The question is which of 15 crystals of space group P4mm reaches a mean nearest-neighbour distance of 2.431 Å, with a tolerance of 0.030 Å. Candidates are calculated individually with SevenNet-l3i5 in SevenNet. Each candidate's mean atomic mass is known beforehand and is given in the table below.

| candidate | mean atomic mass (u) |
|---|---|
| Al3NiRhRu | 57 |
| NaInO2 | 42 |
| Mg2TiSnO6 | 31 |
| Mn3Co3Sn2 | 72 |
| Zn2Ni2AsP | 59 |
| AlGaCoPd | 66 |
| BaCaMn2Bi4 | 140 |
| Ta3Mo3N4 | 89 |
| CuAgIrRu | 116 |
| TiAlCoPt | 82 |
| Na2Zn2SbAs | 62 |
| ZrTiNb2N4 | 48 |
| VWSi3Ge | 65 |
| Ni2PdSi3 | 51 |
| Fe2Ni3Pt3 | 109 |

The choice is guided by earlier results for crystals of space group P4mm: a larger mean nearest-neighbour distance is mostly found where the mean atomic mass is higher.

The search starts with Na2Zn2SbAs, which gives 2.821 Å.

The value exceeds the target, so the search moves to a lower mean atomic mass. Mg2TiSnO6, at 31 u, gives 1.936 Å.

Fitting a straight line to the last two points gives a target mean atomic mass near 48 u. ZrTiNb2N4, with 48 u, is the nearest candidate left and gives 2.170 Å.

The result is too low, so the next candidate has a higher mean atomic mass: Zn2Ni2AsP, at 59 u. It gives 2.421 Å.

The result matches the target of 2.431 Å within the tolerance, so this crystal is the one sought.